Using GPAW with r2SCAN, runs for AlCo (CsCl type) at different values of pressure are made until the lattice parameter a comes within 0.0020 Å of 2.8170 Å. Only 0, 2.5, 5 and 10 GPa are available as settings for the runs.

Run 1, at 0 GPa, comes out at 2.8287 Å. Because pressure usually shortens the lattice parameters, a value that is too high means stepping toward 2.5 GPa. Result: 2.8173 Å. Close enough to 2.8170 Å. Done after two runs.